## Screening crystals that contain rubidium for a target volume per atom

The target is a volume per atom of 35.082 Å³, within 1.000 Å³. There are 13 crystals that contain rubidium to choose from. Each is calculated in turn with r2SCAN in VASP.

The mean atomic mass is known for all candidates. It is listed below.

```
candidate                  mean atomic mass (u)
Rb2NbSbO6 (Fm-3m)                            48
RbNiF3 (cubic perovskite)                    40
CsRbAgBiCl6 (F-43m)                          75
Cs3RbLi2In2Br12 (R3m)                        84
RbScTi2O6 (I-42m)                            32
CsRb2ScF6 (I4/m)                             46
Rb2AgBiBr6 (Fm-3m)                           97
RbGeI3 (R3m)                                108
RbKMg2F6 (Fm-3m)                             29
Rb3NaH4 (Fmm2)                               35
Rb2ZnCoCl6 (P-3m1)                           51
RbSn2N3O12 (R-3)                             31
Rb2SnBr6 (Fm-3m)                             85
```

Earlier results for crystals that contain rubidium show a trend. Those with a higher mean atomic mass mostly have a larger volume per atom. We use this to guide the choice. CsRbAgBiCl6 is the first candidate. It gives 31.220 Å³. The value falls short of the target. Rb2SnBr6, whose mean atomic mass is higher at 85 u, is calculated next. It gives 34.534 Å³. This matches the target of 35.082 Å³. The search stops with this crystal.